## Matching a wanted net spin moment per atom within a set of crystals of space group P-3m1

Among 13 crystals of space group P-3m1, a crystal with a net spin moment per atom of 1.42 μB, within 0.07 μB, is sought. The candidates are calculated individually with WC in FLEUR MaX-R8.1. All calculations start from geometries previously relaxed with PBE.

Earlier calculations provide the density of states near the Fermi level for every candidate, as given in the following table.

| candidate | DOS within 0.2 eV of the Fermi level (states/eV per atom) |
|---|---|
| CrFeAs2 | 0.65 |
| ScNiAu2O4 | 0.31 |
| Co5Cu | 1.06 |
| Fe2Ni | 1.26 |
| Cr2CN | 0.89 |
| FeNi5 | 1.39 |
| CoCu2 | 0.79 |
| FePt5 | 1.26 |
| FeNi3Si2 | 0.58 |
| Al3Co2Ni | 0.55 |
| Fe2Ni3 | 1.17 |
| FeCo5 | 1.11 |
| TaRu3N4 | 0.83 |

Previous calculations on crystals of space group P-3m1 show that a larger net spin moment per atom is mostly found together with a higher density of states near the Fermi level. The next candidate is chosen with this in mind.

The search starts with Al3Co2Ni, and the result is 0.16 μB. The last value being too low, Fe2Ni3 follows, with a higher density of states near the Fermi level of 1.17 states/eV per atom. It returns 1.41 μB. The search concludes with Fe2Ni3, which gives 1.41 μB. In all, two runs were made.